At which strain along [1-100] under uniaxial stress does the volume per atom of CdSe (wurtzite) reach 28.41 Å³, to within 0.02 Å³? Calculations with OFR2 in VASP are used to find out. Calculations can be run only at the following settings: -2.4, -1.2, 0, +1.2 and +2.4 %.

A first calculation at 0 % yields 28.26 Å³.

The value so far is too low. Since stretching a crystal usually gives it more volume, the next setting to try is +2.4 %, which gives 28.41 Å³.

That is close enough to the target to count, and the search ends here.